To identify the isotropic strain giving a minimum direct gap of 1.32 eV (tolerance 0.03 eV) for WSe2 (P6_3/mmc), we performed PBEsol calculations in the unnamed code at several settings. Runs are available at -3, -2.4, -1.8 and 0 % and at no other settings.

We began at 0 %, which yields 1.65 eV. Since the first run was made at an extreme setting and the value obtained was too high, the remaining settings all lie on one side. Of these, −1.8 % is the next, and it gives 1.34 eV. This meets the target within the tolerance, and the search is therefore complete.